To find a band gap of 1.79 eV within 0.07 eV among 8 crystals that contain tin, the candidates are calculated one by one with HSE06 in VASP 6.6.1. The geometries had been optimized with PBE prior to the calculations reported here.

The table below lists each candidate together with its mean atomic mass, which is known beforehand.

```
candidate  structure  mean atomic mass (u)
Ge4SnTe5      I4/mmm                   105
Sn2PbSe3       P-3m1                   114
Si5Ge6Sn        P3m1                    58
Sn5Se2S3        Imm2                    85
GeSn2N4       P2_1/m                    52
K2Sn2O3         R-3m                    52
GeSn        wurtzite                    96
Hf3Sn3N8         P-6                    72
```

Among crystals that contain tin, a higher mean atomic mass mostly goes with a smaller value of band gap, according to earlier results. The search makes use of this.

The first candidate is Sn2PbSe3, with a band gap of 0.15 eV. Because the result is too low, Hf3Sn3N8 is calculated next. Its mean atomic mass of 72 u is lower, and it yields 2.25 eV. A straight line through the last two results places the target at a mean atomic mass of about 81 u. Of the remaining candidates, Sn5Se2S3 comes closest with 85 u, and it gives 0.31 eV. The search ends without a match. According to the results obtained and the rule guiding the search, the wanted crystal should have a mean atomic mass between 72 u and 85 u, yet no candidate still untried falls in this range. The nearest value, 2.25 eV, belongs to Hf3Sn3N8.